## Finding a target minimum optical phonon frequency among crystals with the Heusler structure

We look for a crystal with a minimum optical phonon frequency of 119 cm⁻¹, allowing 3 cm⁻¹, among 10 crystals with the Heusler structure. One candidate at a time is calculated with PET-MAD-S 1.6 in UPET. Values of the mean nearest-neighbour distance for all candidates, known from earlier calculations, are given here.

| candidate | mean nearest-neighbour distance (Å) |
|---|---|
| LiPd2Sn | 2.727 |
| Zr2ZnPd | 2.884 |
| LiIn2Bi | 3.258 |
| ScGa2Au | 2.818 |
| Cu2AgRh | 2.597 |
| Ta2HgMo | 2.847 |
| AlCuRu2 | 2.565 |
| ScAuHg2 | 2.958 |
| MgZn2Ag | 2.745 |
| PtWGe2 | 2.693 |

Within crystals with the Heusler structure, the minimum optical phonon frequency has mostly been lower where the mean nearest-neighbour distance is larger, according to earlier results. This rule, limited to crystals with the Heusler structure, steers the choice of candidates.

1. We begin with LiIn2Bi. Its minimum optical phonon frequency comes out as 59 cm⁻¹.
2. That is too low, so the next candidate has a smaller mean nearest-neighbour distance: Zr2ZnPd, with 2.884 Å. It gives 71 cm⁻¹.
3. Because this is too low, we try AlCuRu2, which has a smaller mean nearest-neighbour distance (2.565 Å), and obtain 139 cm⁻¹.
4. A straight line through the last two results puts the target at a mean nearest-neighbour distance of about 2.659 Å. Of the candidates left, PtWGe2 comes nearest (2.693 Å), and it gives 127 cm⁻¹.
5. A linear estimate through the last two results gives a mean nearest-neighbour distance of about 2.778 Å. Next is MgZn2Ag, with 2.745 Å, the closest among the remaining candidates. The result is 117 cm⁻¹.

This is close enough to 119 cm⁻¹, so this crystal is the answer to the search.